The aim is to identify, among 17 single layers, one with an effective electron mass of 1.24 mₑ within 0.04 mₑ. The candidates are calculated one after the other with PBEsol in VASP. For each candidate, the minimum direct gap has already been calculated. The values are given below.

```
candidate      minimum direct gap (eV)
WMoO4                            1.777
BiSb3S6                          1.030
Sb2TeSe2                         0.932
Na2SnH6S6                        2.710
GaBCO                            1.344
LiBiCl4                          3.117
AlCl3                            5.585
Mo2TeSe2S                        1.419
CaH2O2                           3.705
LiSbBr4                          2.197
In4TeSe2S                        1.289
NbS2I2                           1.516
Ga3As3H2                         0.733
Sr3SO6                           2.648
Ge2Bi2Te5                        0.924
Ga3P2N                           1.233
AlGaAu2Te2Se2                    0.592
```

For single layers, a larger minimum direct gap has mostly been found to go with a larger effective electron mass in earlier results, and the choice of the next candidate is guided accordingly.

1. As the first candidate, Ga3As3H2 is taken. Its effective electron mass comes out as 0.09 mₑ.
2. A crystal with a larger minimum direct gap is needed because the last value is too low. The choice falls on AlCl3 (minimum direct gap 5.585 eV), which gives 1.25 mₑ.

With this, the crystal that was sought has been found.